Calculations with GPAW at the HSE06@PBE level are employed to determine the biaxial strain in the (0001) plane at which the minimum direct gap of Ga2SeS (R3m) equals 1.792 eV within 0.040 eV. The structures had been optimised beforehand with r2SCAN+D3(BJ), a different method from that of the present calculations. Because runs can be performed only at -1, 0, +1 and +2 %, the discussion that follows is confined to these settings.

The first run, at 0 %, gives 2.072 eV. This value is too high, and since a single run cannot show which direction to take, a second run is made at +1 %, giving 1.816 eV. Since this meets the target of 1.792 eV within the tolerance, the search ended here, having required two runs in all.